## Rh (fcc): finding the right pressure for a target volume per atom

Here's the question. At what pressure does the volume per atom of Rh (fcc) reach 13.510 Å³, within 0.030 Å³? We answer it with r2SCAN calculations in the unnamed code. The choices are 0, 5, 10 and 15 GPa. Those are the only settings we can run.

We start at 10 GPa. That gives 13.290 Å³. Our value is too low. Because pressure lowers the volume per atom, the next step is 0 GPa. It gives 13.732 Å³. The straight line through the last two results reaches the target near 5.0 GPa. So next is 5 GPa, the closest we have. That gives 13.500 Å³. That is close enough to 13.510 Å³. The search is done after three runs.